For MoP (WC type), we need the biaxial strain in the (10-10) plane at which its Fermi velocity comes to 5.908 ×10⁵ m/s within 0.020 ×10⁵ m/s. We find it with PBEsol runs in the unnamed code. Any run has to use one of 0, +1.5, +3 and +4.5 %.

First, at 0 %: 6.338 ×10⁵ m/s.
Since the opening run used a limiting setting and its value was too high, only one side is left to try. Running +1.5 % next gives 6.275 ×10⁵ m/s.
The step went the right way but not far enough, so we go on to +4.5 %. It gives 5.896 ×10⁵ m/s.
That is close enough to the target of 5.908 ×10⁵ m/s, and the search stops here.
For exactly 5.908 ×10⁵ m/s, interpolation between runs suggests about +4.41 %.

The runs described above are listed below in the order they were made.

```
strain (%)  mean Fermi velocity (×10⁵ m/s)
0                                    6.338
1.5                                  6.275
4.5                                  5.896
```